This experiment searches 13 crystals that contain oxygen for a volume per atom of 11.743 Å³, with a tolerance of 0.300 Å³. The volume per atom of each candidate is obtained separately with PBEsol in VASP.

Below is the known mean atomic mass of every candidate.

| candidate | structure | mean atomic mass (u) |
|---|---|---|
| MgCdGe2O6 | Pmn2_1 | 38 |
| Sc2TaNbO8 | Immm | 41 |
| Gd2YO2 | I4/mmm | 87 |
| MnNiO3 | R-3 | 32 |
| InCd2SbO2 | I4/mmm | 82 |
| SnO2 | Pbca | 50 |
| Ba2BiSbO6 | C2/m | 70 |
| SrTi2PbO6 | I-42m | 49 |
| ZnSn5O6 | P-3m1 | 63 |
| Hg3PIO4 | P2_13 | 92 |
| BaSrHf2O6 | Pmc2_1 | 68 |
| InCu3O2 | P2 | 56 |
| Y3ScO6 | P3m1 | 41 |

For crystals that contain oxygen, previous results show that the volume per atom is mostly larger where the mean atomic mass is higher. The next candidate is chosen with this in mind.

The first candidate is Gd2YO2, and its volume per atom comes out at 24.584 Å³.

The result exceeds the target. The next candidate therefore has a lower mean atomic mass: MgCdGe2O6 (38 u), which gives 9.865 Å³.

Too low. Moving to a higher mean atomic mass, the search takes SrTi2PbO6, whose mean atomic mass is 49 u, and obtains 11.934 Å³.

This is the crystal that was sought, and the search ends.